# Finding the pressure that gives ZrHfO4 (P-4m2) a target volume per atom

For ZrHfO4 (P-4m2), the pressure giving a volume per atom of 10.920 Å³ within 0.030 Å³ is sought through PET-MAD-S 1.6 calculations in UPET. The accessible settings are limited to 0, 2.5, 5 and 10 GPa.

At 0 GPa, the initial calculation yields 11.207 Å³. At this stage the result is too high. It is known that pressure lowers the volume per atom. The search therefore moves to 2.5 GPa, which yields 11.062 Å³. A straight line through the last two runs reaches the target near 4.9 GPa. The nearest available setting, 5 GPa, gives 10.925 Å³. This meets the target: at 5 GPa, the value is 10.925 Å³, after three runs.

The complete sequence of calculations is summarized in the following table, in order of execution.

| pressure (GPa) | volume per atom (Å³) |
|---|---|
| 0 | 11.207 |
| 2.5 | 11.062 |
| 5 | 10.925 |